The question is what pressure brings the lattice parameter c of Hg3AsSe4I (P6_3mc) to 9.4414 Å, give or take 0.0500 Å. It is settled by PBEsol calculations in VASP 6.6.1. No setting other than 0, 1.5, 3 and 4.5 GPa can be run.

A first run is made at 0 GPa. It gives 9.9024 Å.

1.5 GPa is tried next because the value so far is too high and pressure usually shortens the lattice parameters. The result is 9.4231 Å. That meets the target of 9.4414 Å within the tolerance, so no further runs are needed.